At what share of As replaced by P does the lattice parameter a of AlAs (rock salt) come to 5.1057 Å within 0.0100 Å? I determined this with LDA calculations in CP2K. The available runs cover 0, 25, 50, 75 and 100 % and nothing in between.

I start at 100 % and get 5.0045 Å. My first run used a setting at one end of the available range, and the value came out too low. That left only the settings on one side. I ran 50 % next, and it gave 5.1121 Å. That is close enough, so no further runs were needed.